A search for a wanted elastic constant C12 among crystals of space group R3m that contain arsenic

This search covers 16 crystals of space group R3m that contain arsenic. The target elastic constant C12 is 34.7 GPa, with a tolerance of 1.0 GPa. One candidate at a time is calculated with PET-OMat-S, using UPET. The table below gives the volume per atom for each candidate. These values come from earlier calculations.

```
candidate     volume per atom (Å³)
Ga4SbAs2P                   24.558
SrZrPd2As2                  22.524
GaIn6As6P                   28.399
Al4As2PN                    19.352
AlGa6Sb3As4                 26.358
K4MgAsP                     38.503
Al6GaSb2As5                 25.417
B7Sb2As2P3                  14.246
Ga4InSb3As2                 28.704
Y4CdAs4S                    32.668
Al5Ga3B2As10                21.725
Ga3In4As7                   27.183
Al2GaTlBAs5                 23.119
GaInSbAs                    30.177
Al4In3As4P3                 24.718
Ga2In5As3P4                 26.202
```

Earlier results for crystals of space group R3m that contain arsenic show a pattern. Those with a larger volume per atom mostly have a lower elastic constant C12. This guides our choice among them.

The first candidate is Ga4InSb3As2. Its elastic constant C12 comes out at 29.1 GPa.

The result is too low. The search moves to a smaller volume per atom. The next candidate is AlGa6Sb3As4, at 26.358 Å³. It yields 30.9 GPa.

A straight line through the last two results puts the target at a volume per atom of about 21.405 Å³. Among the remaining candidates, Al5Ga3B2As10 comes nearest, at 21.725 Å³. It gives 43.1 GPa.

A linear estimate suggests a volume per atom of about 24.915 Å³. No remaining candidate is closer to this than Al4In3As4P3, at 24.718 Å³. The calculation gives 40.2 GPa.

The result is too high. The search moves to a larger volume per atom. The next candidate is Ga2In5As3P4, at 26.202 Å³. It yields 35.4 GPa.

The value meets the target of 34.7 GPa. The search ends with this crystal.